Matching a wanted lattice parameter a in GeSnTeS (P4/mmm) by changing the pressure

The task is to find the pressure at which GeSnTeS (P4/mmm) has a lattice parameter a of 4.119 Å, within 0.003 Å. I use r2SCAN+SOC calculations in VASP for it. Keep in mind that the setup allows 0, 1, 2 and 3 GPa and nothing else.

I start at 0 GPa and get 4.142 Å.

So far the value comes out too high. I choose 1 GPa next because pressure usually shortens the lattice parameters, and it gives 4.119 Å. That result is close enough to 4.119 Å, and the search ends after two runs.